# A search among films that contain gallium for a given ionisation energy

Which of 8 films that contain gallium has an ionisation energy of 4.587 eV, within 0.060 eV? The ionisation energy is calculated for one candidate at a time, with PBE+D3 in VASP 6.6.1. All structures come from an earlier relaxation with PBEsol. Earlier calculations report the band gap for all candidates. The values are collected in the following table.

\begin{tabular}{lrrr}
\hline
candidate & crystal structure & film & band gap (eV) \\
\hline
AlGaInSb3(100) & Imm2 & 11.1 Å & 0.486 \\
AlGaPN(11-20) & P3m1 & 8.7 Å & 0.839 \\
GaAlAs2(11-20) & R3m & 10.1 Å & 0.753 \\
AlGaBP3(010) & Imm2 & 3.6 Å & 1.258 \\
GaInO3(0001) & R-3 & 18.8 Å & 1.752 \\
AlGaInN3(100) & P2\_1 & 14.7 Å & 1.472 \\
Ga2O3(100) & C2/m & 11.9 Å & 2.240 \\
Ga5SbAs4(010) & Imm2 & 10.2 Å & 0.352 \\
\hline
\end{tabular}

Among films that contain gallium, a larger band gap mostly goes with a higher ionisation energy. This follows from earlier results and guides the search.

GaInO3(0001) is the first candidate. It gives 6.163 eV. The value exceeds the target. AlGaInSb3(100), whose band gap is smaller at 0.486 eV, is calculated next. It gives 4.548 eV. This crystal is the one we looked for. The search ends here.